Using GFN1-xTB in tblite, we look for the biaxial strain in the (001) plane that brings the mean nearest-neighbour distance of Si4Ge3Sn (Pm) to 2.434 Å, allowing a tolerance of 0.001 Å. No settings other than -1, 0, +1 and +2 % were considered in the runs.

At 0 %, the initial run returns 2.444 Å.

The current value is too high, and the physics offers a clear guide here: stretching a crystal usually moves its atoms apart. Following this, the search turns to −1 %, where the value is 2.434 Å.

This meets the target of 2.434 Å within the tolerance, which concludes the search after two runs.